# Tuning the band gap of Ga4AsP3 (Amm2) through the strain along [100] under uniaxial stress

To find the strain along [100] under uniaxial stress at which Ga4AsP3 (Amm2) attains a band gap of 1.21 eV, within 0.01 eV, we performed a series of LDA calculations with GPAW. The crystal structures used in these calculations had been relaxed beforehand with PBEsol. Since runs are possible only at 0, +0.75, +1.5 and +2.25 %, the answer is restricted to these values.

Starting at 0 %, we obtain 1.23 eV. With the first run at the edge of the range giving too high a value, the search could continue in one direction only, and the run at +0.75 % then gave 1.20 eV. This is close enough to the target of 1.21 eV to fall within the tolerance, which ended the search. Interpolation between the existing runs indicates that exactly 1.21 eV corresponds to a setting of about +0.500 %.